# Selecting from crystals of space group I-4m2 that contain phosphorus by band gap

Using CP2K with PBE+D4, we calculate the band gap of 8 crystals of space group I-4m2 that contain phosphorus, one at a time, until one reaches 0.45 eV within 0.06 eV.

We start from the mean nearest-neighbour distance of the candidates, as found in earlier calculations.

```
candidate,mean nearest-neighbour distance (Å)
In3SbP2,2.622
GaIn2As2P,2.526
Ga3AsP2,2.380
Al3Ga2P5,2.355
Al3AsP2,2.383
In3AsP2,2.580
AlGa2Sb2P,2.535
In5AsP4,2.572
```

We are guided by a trend from earlier results for crystals of space group I-4m2 that contain phosphorus: a larger mean nearest-neighbour distance mostly comes with a smaller band gap.

Al3AsP2 comes first, and its band gap is 1.53 eV.

To bring the value down, the search moves to a larger mean nearest-neighbour distance and takes AlGa2Sb2P (2.535 Å), which gives 0.48 eV.

The search ends here, since this crystal is the one that matches 0.45 eV.